Target volume per atom for Si4GeC3 (P-43m): a scan over biaxial strain in the (001) plane

This search looks for the biaxial strain in the (001) plane that brings the volume per atom of Si4GeC3 (P-43m) to 12.489 Å³. A deviation of up to 0.030 Å³ is accepted. All runs use HSE06 in the unnamed code. Calculations could be carried out at -1.6, -0.8, 0, +0.8 and +1.6 % and at no other settings.

The starting point is 0 %. It gives 12.605 Å³. The result so far is too high. It is known that stretching a crystal usually gives it more volume. The next run therefore uses -1.6 %. It gives 12.338 Å³.

The last two runs suggest, on a straight line, a setting of about -0.70 %. The closest available choice is -0.8 %, which gives 12.472 Å³. The tolerance is met, and the search stops after three runs.

The runs described above are summarised here in the order in which they were performed.

| strain (%) | volume per atom (Å³) |
|---|---|
| 0 | 12.605 |
| -1.6 | 12.338 |
| -0.8 | 12.472 |